# Screening of crystals that contain hafnium for a target maximum atomic spin moment

Using Quantum ESPRESSO and LDA, the maximum atomic spin moment of 8 crystals that contain hafnium is calculated one candidate at a time until a value of 2.53 μB within 0.08 μB is found. Structural relaxation had been carried out separately, with PBEsol, prior to these calculations.

Listed below is the density of states near the Fermi level of every candidate, as known from earlier calculations.

```json
[
  {"candidate": "ZrHf2Cr2N5 (R3m)", "DOS within 0.2 eV of the Fermi level (states/eV per atom)": 0.427},
  {"candidate": "BaHfFe2O6 (P4/mmm)", "DOS within 0.2 eV of the Fermi level (states/eV per atom)": 0.523},
  {"candidate": "Hf2TiCrN4 (Pmm2)", "DOS within 0.2 eV of the Fermi level (states/eV per atom)": 0.394},
  {"candidate": "Sr2HfRuO6 (C2/m)", "DOS within 0.2 eV of the Fermi level (states/eV per atom)": 0.325},
  {"candidate": "HfCo2 (cubic Laves)", "DOS within 0.2 eV of the Fermi level (states/eV per atom)": 1.333},
  {"candidate": "Hf2VCN2 (I4mm)", "DOS within 0.2 eV of the Fermi level (states/eV per atom)": 0.525},
  {"candidate": "HfCoNiSi2 (I-4m2)", "DOS within 0.2 eV of the Fermi level (states/eV per atom)": 0.754},
  {"candidate": "Hf3CrN4 (Pm-3m)", "DOS within 0.2 eV of the Fermi level (states/eV per atom)": 0.346}
]
```

The choice is guided by earlier results for crystals that contain hafnium, in which a higher density of states near the Fermi level mostly came with a smaller maximum atomic spin moment. The first candidate is BaHfFe2O6, with a calculated maximum atomic spin moment of 1.69 μB. With the result too low, Hf3CrN4 is calculated next, as its density of states near the Fermi level of 0.346 states/eV per atom is lower. The value obtained is 2.47 μB. This is the crystal that was looked for. The search is concluded after two runs.